The target is a volume per atom of 11.83 Å³ for TiTa2Co9 (P4/mmm), with an accepted deviation of 0.03 Å³. The required pressure is found from a series of PET-OMat-S calculations in UPET. Runs are possible at the following settings only: 0, 2.5, 5, 7.5 and 10 GPa.

The initial setting is 10 GPa, for which the calculation gives 11.32 Å³. So far the result is too low. It is known that pressure lowers the volume per atom. The search is therefore moved to 5 GPa, and 11.56 Å³ is obtained. The last two runs are joined by a straight line, which meets the target at roughly -0.6 GPa. A run at 0 GPa, the nearest available setting, yields 11.82 Å³. This is within the tolerance around the target of 11.83 Å³, and the search is ended after three runs.

A complete record of the runs is given in the following table, ordered as they were performed.

```
pressure (GPa)  volume per atom (Å³)
10                             11.32
5                              11.56
0                              11.82
```